This section seeks the biaxial strain in the (0001) plane that brings the mean nearest-neighbour distance of TiTa2V5C4 (P3m1) to 2.03 Å within 0.01 Å, using a series of PBE calculations in SIESTA. The set of settings at which calculations were possible is limited to -4.5, -3, -1.5 and 0 %.

At 0 %, the initial run yields 2.07 Å. The search has so far produced a value that is too high. As stretching a crystal usually moves its atoms apart, the next run is made at -3 %, which returns 2.05 Å.

The last step moved the value in the right direction but not far enough, so the next calculation goes further, to -4.5 %. It gives 2.03 Å. The target is thus reached within the tolerance, and the search ends here.